### BaTi2PbO6 (Amm2): finding the strain along [010] under uniaxial stress that gives the wanted density

Using PET-OMAD-S in UPET 0.3.1, I searched for the strain along [010] under uniaxial stress at which BaTi2PbO6 (Amm2) has a density of 7.001 g/cm³, to within 0.006 g/cm³. The available runs cover 0, +0.8, +1.6 and +2.4 % and nothing in between.

My first calculation is at +0.8 %. It gives 7.041 g/cm³. At this point the value was too high, and it is known that stretching a crystal usually lowers its density. Following that, I tried +1.6 %, which gave 7.000 g/cm³. This result meets the target within the tolerance, and two runs were enough. Between the runs, the interpolated setting for exactly 7.001 g/cm³ is about +1.580 %.